**Finding the biaxial strain in the (001) plane that gives HfSi5N8 (Pm) the density we want**

Which biaxial strain in the (001) plane gives HfSi5N8 (Pm) a density of 4.14 g/cm³, to within 0.01 g/cm³? We find out by calculating with GFN1-xTB in tblite 0.8.0. We can only run calculations at 0, +1.2, +2.4 and +3.6 %, so those are the settings we have to work with.

We start at +3.6 % and get 4.09 g/cm³. Right now we are too low. Here the physics helps: stretching a crystal usually lowers its density. That points us to +1.2 %, which gives 4.19 g/cm³. A straight line through the last two runs hits the target at about +2.4 %. The nearest setting we can use is +2.4 %, and it gives 4.14 g/cm³. That falls inside the tolerance around the target, and we are done after three runs.